Target: a density of 6.6 g/cm³ for Si2GeSn3N8 (Pm), to within 0.1 g/cm³, by varying the share of Sn replaced by Hf. Calculations were done with PBEsol in GPAW 26.7.0. We can carry out calculations at 0, 33.3, 66.7 and 100 %, and at no other settings.

The run at 0 % comes out at 5.2 g/cm³. Starting from an extreme setting gave a value below the target. That leaves only the settings on one side, and 33.3 % comes next, at 5.7 g/cm³.

A straight line through the last two runs reaches the target at about 93 %. The nearest available setting is 100 %, which gives 6.7 g/cm³. That falls within the tolerance, which ends the search after three runs.